The target is a density of 3.313 g/cm³, with a tolerance of 0.080 g/cm³. There are 10 crystals that contain aluminium to choose from. Each density comes from a GFN1-xTB calculation in tblite 0.8.0. Below is the mean atomic mass of each candidate, known before the search.

<table>
<tr><th>candidate</th><th>mean atomic mass (u)</th></tr>
<tr><td>AlGa2As3 (P6_3mc)</td><td>65.20</td></tr>
<tr><td>Al3Ga3AsP5 (Cm)</td><td>43.33</td></tr>
<tr><td>AlGa3SbAs3 (P3m1)</td><td>72.83</td></tr>
<tr><td>Al2Ga2SbAs3 (C2)</td><td>67.49</td></tr>
<tr><td>Al12Sb2AsP9 (Cm)</td><td>38.37</td></tr>
<tr><td>Al4As2PN (I-4)</td><td>37.84</td></tr>
<tr><td>AlB6P7 (R3m)</td><td>22.05</td></tr>
<tr><td>AlGaIn2As4 (Pmm2)</td><td>78.25</td></tr>
<tr><td>AlGaIn2P4 (Fmm2)</td><td>56.28</td></tr>
<tr><td>Al5GaAs2P4 (Pm)</td><td>39.86</td></tr>
</table>

For crystals that contain aluminium, earlier data link mean atomic mass and density. A higher mean atomic mass mostly comes with a higher density. The search follows this link. Candidate one is Al2Ga2SbAs3. Its calculated density is 4.696 g/cm³. The value exceeds the target. The search moves to a lower mean atomic mass. Al5GaAs2P4 has 39.86 u and gives 3.066 g/cm³. The last two results, joined by a straight line, suggest a mean atomic mass of about 44.05 u. Al3Ga3AsP5 is nearest among those left, at 43.33 u. It gives 3.271 g/cm³. This crystal reaches 3.313 g/cm³ within the tolerance. The search stops here.